The aim of this part was to find the pressure at which the Fermi velocity of TiIr3 (Cu3Au type) reached 4.918 ×10⁵ m/s, within 0.008 ×10⁵ m/s. To answer this, calculations were run with WC in GPAW 26.7.0. Because runs were possible at 0, 2, 4, 6 and 8 GPa only, the search was restricted to this set of settings.

I started at 0 GPa, which gave 4.811 ×10⁵ m/s.

With the first result too low at the outermost setting, only one direction was left to search. I then ran 2 GPa, and it gave 4.854 ×10⁵ m/s.

Moving in the same direction, the next run was made at 4 GPa, further on than before. It gave 4.896 ×10⁵ m/s.

The direction was right but the step was too small. A run further on, at 6 GPa, gave 4.937 ×10⁵ m/s.

In the end no available setting worked. The target, 4.918 ×10⁵ m/s, was between the values from 4 GPa and 6 GPa, and both missed the tolerance. The best of these was 6 GPa at 4.937 ×10⁵ m/s. A linear fit between the two results suggested about 5.1 GPa.